Adjusting the share of S replaced by Se to reach a wanted band gap in ZnS (zinc blende)

Problem: at which share of S replaced by Se does the band gap of ZnS (zinc blende) reach 1.45 eV, within 0.03 eV? We answer this with calculations using RPBE in GPAW. The allowed settings are 0, 25, 50, 75 and 100 %, and no others.

Step 1: run at 75 %. The value is 1.34 eV. The result is below the target. To learn which way the value moves, we run at 50 %. This gives 1.51 eV. No available setting meets the tolerance. The target 1.45 eV falls between the results for 50 % and 75 %, which are neighbours. We report 50 % as the closest, giving 1.51 eV. Linear interpolation puts the target near 59 %.